Which of 9 point defects in crystals that contain yttrium reaches a substitution energy of 5.055 eV, to within 0.200 eV? Candidates are calculated in turn with r2SCAN in the unnamed code. The table below lists the change in volume per atom of every candidate, taken from earlier calculations.

```
candidate  crystal structure                                                               defect  change in volume (%)
YB6                    Pm-3m                                           Al-doped, cell of 28 atoms                  6.81
Y3AlN4                  R-3m                                           Ge-doped, cell of 32 atoms                  5.36
Y2CS                    R-3m                                           Si-doped, cell of 28 atoms                  3.36
YSc3Al2N6                 C2                                           Sn-doped, cell of 36 atoms                  0.91
Y2Al3SiSn                 Cm                                           Sb-doped, cell of 28 atoms                  0.00
Y2CN2O2             P6_3/mmc                                            B-doped, cell of 42 atoms                  0.33
Y2BiO2                I4/mmm  F-doped, −0.75% biaxial strain in the (001) plane, cell of 25 atoms                 -1.65
Y4ScAs5                 I4/m                                           Ca-doped, cell of 40 atoms                  1.20
Y5Si3               P6_3/mcm                                           Ga-doped, cell of 32 atoms                  0.56
```

Within point defects in crystals that contain yttrium, those with a larger change in volume per atom have mostly shown a higher substitution energy in earlier results, and the selection follows this rule.

Calculation starts with Ga-doped Y5Si3, whose substitution energy comes out at 0.481 eV. With the result below the target, the search moves to a larger change in volume per atom and takes Ge-doped Y3AlN4 (5.36 %), which gives 6.635 eV. A linear estimate from the last two results places the target near a change in volume per atom of 4.13 %. The closest remaining candidate is Si-doped Y2CS (3.36 %), which yields 0.816 eV. After three runs, the search stops short of its aim. The accumulated results and the guiding rule place the change in volume per atom of the wanted crystal between 3.36 % and 5.36 %. None of the remaining candidates lies in that interval, and the nearest value obtained was 6.635 eV, for Ge-doped Y3AlN4.